My aim was to find the strain along [010] under uniaxial stress for which the volume per atom of W2Mo (Fmmm) comes to 15.833 Å³ with an accuracy of 0.008 Å³. I did this with r2SCAN in VASP 6.6.1. I could only run the calculations at -0.75, 0, +0.75 and +1.5 %.

My first run, at +0.75 %, gave 15.938 Å³.

Because stretching a crystal usually gives it more volume, and my value was too high, I tried -0.75 % next and obtained 15.831 Å³. The result is within the tolerance, which ended the search after two runs.